Determination of the biaxial strain in the (0001) plane that yields a prescribed density in ZnS (P6_3mc)

A sequence of runs with LDA in VASP is carried out to identify the biaxial strain in the (0001) plane at which the density of ZnS (P6_3mc) equals 4.250 g/cm³ within 0.004 g/cm³. The settings considered here are restricted to 0, +0.5, +1 and +1.5 %.

An initial run is made at 0 % and results in 4.335 g/cm³. It is known that stretching a crystal usually lowers its density. With the current value too high, the calculation was therefore repeated at +1 %, which yielded 4.277 g/cm³.

A linear estimate from the last two runs places the target near +1.47 %. The closest setting available is +1.5 %, and it yields 4.248 g/cm³. This lies within the tolerance, and the search was concluded after three runs.

A complete list of the runs, arranged chronologically, is given in the following table.

```
strain (%),density (g/cm³)
0,4.335
1,4.277
1.5,4.248
```